## Finding the biaxial strain in the (110) plane that gives SiC (zinc blende) its wanted maximum zone-centre phonon frequency without LO shift

The task: find the biaxial strain in the (110) plane that gives SiC (zinc blende) a maximum zone-centre phonon frequency without LO shift of 813.62 cm⁻¹, within 2.00 cm⁻¹. We use PET-OMAD-S in UPET 0.3.1. Only the settings -2.25, -1.5, -0.75 and 0 % are available for a run, and the search stays within them.

At 0 %, the first calculation yields 781.87 cm⁻¹. The search starts at the end of the available range, but the value there is too low. As a result, every remaining candidate lies on one side, and -1.5 % comes next. It yields 813.39 cm⁻¹. With this value inside the tolerance, no further run is needed.